### Search among crystals of space group P1 that contain oxygen for a target shear modulus

The aim is to identify which of 9 crystals of space group P1 that contain oxygen has a shear modulus of 45.2 GPa within 2.0 GPa. Candidates are calculated one after another with PET-OMat-S in UPET.

The following table lists the volume per atom of every candidate, as known from earlier calculations.

```
candidate,volume per atom (Å³)
TaVMoO8,13.81
WMo3O12,14.00
NbVZnCdO7,14.81
Li2CuWMoO8,11.20
MgW2P2O10,13.15
Zr3WO8,11.96
K2Li8NbVO10,11.07
HfTiV2O8,11.08
CrWMo2O12,13.74
```

For crystals of space group P1 that contain oxygen, it is known from earlier results that a larger volume per atom is mostly accompanied by a lower shear modulus. This trend is used to select the next candidate. A first calculation is made for HfTiV2O8, yielding 96.3 GPa. This result is above the target, so a crystal with a larger volume per atom is taken next: WMo3O12, whose volume per atom is 14.00 Å³. It gives 32.4 GPa. Drawing a straight line through the last two points, the target should sit near a volume per atom of 13.42 Å³. MgW2P2O10 is nearest among those left, with 13.15 Å³, and comes out at 44.5 GPa. This is within the tolerance around the target of 45.2 GPa, so this crystal is the one sought. The search is ended after three runs.